Which of 11 crystals that contain titanium has a maximum atomic orbital moment of 0.033 μB, within 0.001 μB? The maximum atomic orbital moment is calculated for one candidate at a time, with r2SCAN+SOC in VASP 6.6.1. Before the calculations, all structures were relaxed with r2SCAN.

The table lists the candidates with their maximum atomic spin moment. The values come from earlier calculations.

```
candidate  structure  max. spin moment of an atom (μB)
TiN          WC type                             0.600
TiHg          P4/nmm                             0.429
TiSnH6         Fm-3m                             1.468
TiAlCu2       P4/mmm                             0.703
TiNbV2O8        P2/m                             1.443
LaTiAl2O6     P4/mmm                             1.030
Sr2TiRuO6      Fm-3m                             1.432
MgTiPt2       P4/mmm                             0.504
Ti3VN4         Pm-3m                             1.610
TiGaO3           R3c                             0.892
TiAu       CsCl type                             0.813
```

Among crystals that contain titanium, a larger maximum atomic spin moment mostly goes with a larger maximum atomic orbital moment, according to earlier results. The search made use of this.

The first calculation, for TiN, gives 0.009 μB. This lies below the target. A larger maximum atomic spin moment is needed. LaTiAl2O6 has 1.030 μB and gives 0.020 μB. The last two results define a straight line. It reaches the target near a maximum atomic spin moment of 1.538 μB. TiSnH6, with 1.468 μB, is closest. It yields 0.065 μB. The value is too high. The search moves to a smaller maximum atomic spin moment. Sr2TiRuO6, with 1.432 μB, gives 0.030 μB. The result is below the target. So the next candidate has a larger maximum atomic spin moment: TiNbV2O8, at 1.443 μB. It gives 0.033 μB. This crystal is therefore the one sought.